Searching over the strain along [001] under uniaxial stress for a wanted uniaxial stress of HfNb2MoC4 (C2/m)

For HfNb2MoC4 (C2/m), we want to find the strain along [001] under uniaxial stress at which the uniaxial stress comes to -5.416 GPa, within 0.500 GPa. We answer this with calculations using PET-MAD-S 1.6 in UPET. We cannot choose any setting we like here. The only ones we can run are -1.5, -0.75, +0.75 and +1.5 %.

Our first calculation is at +1.5 %, and the result is 4.679 GPa.

The value so far is too high. We know that more stretching needs more tensile stress, so the next setting should lie on the side this points to. We try -0.75 %, which gives -2.542 GPa.

A straight line through the last two runs reaches the target at about -1.65 %. The nearest setting available is -1.5 %, and it gives -5.222 GPa.

This is within the tolerance, so we stop. In total the search needed three runs.